This search looked for a crystal among 8 crystals of three elements whose Young's modulus was 103 GPa to within 9 GPa. Each candidate was calculated separately with MACE-MPA-0 in MACE. The following values of volume per atom, one per candidate, came from earlier calculations.

```
candidate,structure,volume per atom (Å³)
TaTeO,Cmmm,18.766
AlBN2,P3m1,8.286
NiPdSi2,Pmn2_1,13.482
Si7GeC8,P3m1,10.792
HfVO4,R-3m,10.086
NaSbO3,P4/mbm,11.943
AlIn5N6,P31m,15.054
LaMnCu,Imma,18.918
```

The choice was guided by earlier results for crystals of three elements: in most of them, a larger volume per atom came with a lower Young's modulus.

The first candidate was AlIn5N6, with a Young's modulus of 152 GPa.

The value was too high. The search moved to a larger volume per atom with TaTeO (18.766 Å³), which gave 102 GPa.

Its result lay close enough to the target of 103 GPa, so this was the crystal that was looked for.